**Finding the thickness of a film with (11-20) faces that gives AlBPN (P3m1) a chosen minimum direct gap**

At which thickness of a film with (11-20) faces does the minimum direct gap of AlBPN (P3m1) come to 2.070 eV, within 0.020 eV? We determine this with r2SCAN in the unnamed code. Only the settings 6.3, 7.9, 9.5 and 11.1 Å are open to calculation.

The first run, at 9.5 Å, gives 1.951 eV.

This lies below the target, and a single run does not show which way to go, so we make a second run at 7.9 Å, which gives 2.075 eV.

The value falls within the tolerance, and the search concludes here.